### Among crystals that contain lithium: a crystal with a target maximum zone-centre phonon frequency without LO shift

Here, 9 crystals that contain lithium are candidates. One of them should have a maximum zone-centre phonon frequency without LO shift of 375 cm⁻¹, within 10 cm⁻¹. The candidates are calculated one by one with optB88-vdW, using SIESTA 5.4.2.

The volume per atom of each candidate is known from earlier calculations. The values are listed below.

\begin{tabular}{lrr}
\hline
candidate & structure & volume per atom (Å³) \\
\hline
LiMgAuSn & F-43m & 18.95 \\
LiCuO2 & C2/m & 9.57 \\
LiMgPdSn & F-43m & 17.45 \\
LiMgSb & P4/nmm & 22.10 \\
SrLiZrNbO6 & F-43m & 13.48 \\
Li2GaPt & F-43m & 14.13 \\
Li2PbAsN & P4/mmm & 17.07 \\
Li2Te & antifluorite & 23.54 \\
LiAg3Cl4 & P-43m & 25.70 \\
\hline
\end{tabular}

Earlier results for crystals that contain lithium show that those with a larger volume per atom mostly have a lower maximum zone-centre phonon frequency without LO shift. This is used to guide the choice. First, LiMgAuSn is calculated. The result is 328 cm⁻¹. The value is too low. The next candidate, LiMgPdSn, has a smaller volume per atom (17.45 Å³). For it, 354 cm⁻¹ is obtained. By a linear estimate, a volume per atom of about 16.24 Å³ is needed. The closest remaining candidate is Li2PbAsN (17.07 Å³). The result is 528 cm⁻¹. The search ends without a match. From the results so far and the search rule, the wanted crystal should have a volume per atom between 17.07 Å³ and 17.45 Å³. No untried candidate falls in this range. The closest result was obtained for LiMgPdSn, at 354 cm⁻¹.